Question: which of 12 crystals that contain tantalum reaches a band gap of 3.2 eV, within 0.1 eV? Candidates are taken one by one and calculated with LDA+U in GPAW 26.7.0. Before these calculations, the structures had been relaxed with PBEsol.

We already have the mean atomic mass for all candidates, as listed here.

\begin{tabular}{lrr}
\hline
candidate & structure & mean atomic mass (u) \\
\hline
TaSbO5 & I4mm & 54.67 \\
TaVSe5 & Pm & 89.54 \\
TaVIn2O8 & Amm2 & 49.13 \\
TaSbO5 & Amm2 & 54.67 \\
TaTeF2 & P4/mmm & 86.64 \\
TaVO5 & I4mm & 44.56 \\
TaVO4 & Cmmm & 49.31 \\
TaInO4 & Cmcm & 59.96 \\
TaNbO5 & I4mm & 50.55 \\
TaFeSe2O2 & P2/m & 71.12 \\
Ta2O5 & I4/mmm & 63.13 \\
K2Li8TaNbO10 & P1 & 25.80 \\
\hline
\end{tabular}

The choice is guided by a trend seen earlier for crystals that contain tantalum. Those with a higher mean atomic mass mostly show a smaller band gap.

First calculated: Ta2O5, giving 1.3 eV. The result is too low. We move to a crystal with a lower mean atomic mass, TaVIn2O8 (49.13 u), which gives 3.2 eV. This crystal is the one that was looked for, so the search stops here.